**Picking out one of the crystals of space group I-42m by its formation energy**

We're looking among 10 crystals of space group I-42m for one with a formation energy of -3.11 eV/atom, give or take 0.09 eV/atom. Each candidate is calculated with PBE in the unnamed code, one after the other.

We can start from what earlier calculations tell us, namely the volume per atom of each candidate:

```
candidate,volume per atom (Å³)
Hf3NbO8,11.3
SrZr2PbO6,14.3
Hf3SnO8,11.5
CaBe3O4,8.9
VAg3O4,15.8
Na3VO4,15.3
Zr3HfS8,20.9
ZrHf2SnSe8,24.5
BaCaHf2O6,14.0
Cu3SbSe4,23.4
```

Earlier results for crystals of space group I-42m show that those with a larger volume per atom mostly have a higher formation energy. That gives us a way to choose the next candidate.

We start with Hf3SnO8, and its formation energy comes out at -2.93 eV/atom. Too high. We go to a smaller volume per atom and take Hf3NbO8, whose volume per atom is 11.3 Å³. That gives -3.11 eV/atom. This result falls within the tolerance, which makes this crystal the one being looked for.